For TiSe2 (CdI2 type), the biaxial strain in the (0001) plane is adjusted until the calculated Fermi velocity lies within 0.04 ×10⁵ m/s of 3.17 ×10⁵ m/s. All runs use LDA in Elk. Structures: relaxed with r2SCAN+D3(BJ) prior to these calculations. The set of permitted settings is restricted to -2, -1, 0, +1 and +2 %.

Run 1: at 0 %, result 3.65 ×10⁵ m/s.

Too high. With one point the direction is undetermined, so the next run is at +2 %: 3.18 ×10⁵ m/s. The tolerance is met, and no further runs are needed. The search took two runs.